We need the shear strain between [001] and [010] that brings the minimum direct gap of GaAl3As4 (Cm) to 1.348 eV, within 0.010 eV. Runs are made with r2SCAN in VASP 6.6.1. The calculations cover 0, +1.5, +3 and +4.5 %. No other settings are available.

First run, at 0 %: 1.480 eV. The first run used a setting at the end of the range. Its result was too high. Only settings on one side remain. The next run uses +1.5 %. It gives 1.431 eV. By a straight line through the last two results, the target lies at about +4.0 %. Closest setting: +4.5 %. It gives 1.316 eV. The last two points, joined by a straight line, hit the target near +3.7 %. Next run: +3 %. Result: 1.376 eV. No setting meets the tolerance. The target 1.348 eV lies between the results for +3 % and +4.5 %, two neighbouring settings. Neither is close enough. The nearest is +3 %, with 1.376 eV. A straight line between the two results reaches the target at about +3.7 %.